# Which strain along [100] under uniaxial stress gives Si3Ge3SnC (Cm) the wanted volume per atom

This search looks for the strain along [100] under uniaxial stress at which the volume per atom of Si3Ge3SnC (Cm) comes to 19.285 Å³, within 0.020 Å³, using PBEsol in VASP 6.6.1. Our setup supports runs at -1, 0, +1 and +2 % only.

A first run at +2 % returns 19.474 Å³. Because stretching a crystal usually gives it more volume, a result that is too high points to 0 % as the next setting. That run gives 19.280 Å³. This value falls within the tolerance, and the search concludes. An interpolation between the runs places a value of exactly 19.285 Å³ near +0.05 %.